# A search among films that contain tin for a given electron affinity

We search 14 films that contain tin for an electron affinity of 6.163 eV. The tolerance is 0.100 eV. Candidates are calculated one after the other with PBE in Quantum ESPRESSO.

For each candidate, the mean nearest-neighbour distance is known from earlier calculations. The values are as follows.

\begin{tabular}{lrrr}
\hline
candidate & crystal structure & film & mean nearest-neighbour distance (Å) \\
\hline
GeSnSe2(110) & Cmc2\_1 & 8.3 Å & 2.632 \\
SnPbO2(110) & Imma & 5.9 Å & 2.185 \\
SnO2(001) & rutile & 8.1 Å & 2.026 \\
ZnSnO3(11-20) & R3c & 10.7 Å & 1.999 \\
Sn3Te2(010) & P2\_1/m & 4.0 Å & 2.981 \\
K2SnTe3(001) & Cmce & 13.3 Å & 3.039 \\
GeSn4Te4Se(11-20) & R3m & 4.4 Å & 2.869 \\
Sn3N4(0001) & P6\_3/m & 3.5 Å & 2.037 \\
SnSiO4(110) & I4\_1/amd & 4.6 Å & 1.749 \\
SnS(010) & Pnma & 4.0 Å & 2.567 \\
SnPb4Se5(100) & I4/mmm & 4.4 Å & 2.840 \\
Cu2SnS3(010) & Cc & 17.4 Å & 2.318 \\
PbSnS2(110) & Pmc2\_1 & 5.9 Å & 2.638 \\
CsKSnCl6(110) & F-43m & 3.7 Å & 2.677 \\
\hline
\end{tabular}

The choice follows a trend from earlier results for films that contain tin: where the mean nearest-neighbour distance is larger, the electron affinity is mostly smaller.

We start with SnPbO2(110). It gives 3.211 eV. Since this is too low, a crystal with a smaller mean nearest-neighbour distance is taken next: SnSiO4(110), with a mean nearest-neighbour distance of 1.749 Å, which gives 6.115 eV. This crystal is the one sought, and the search stops.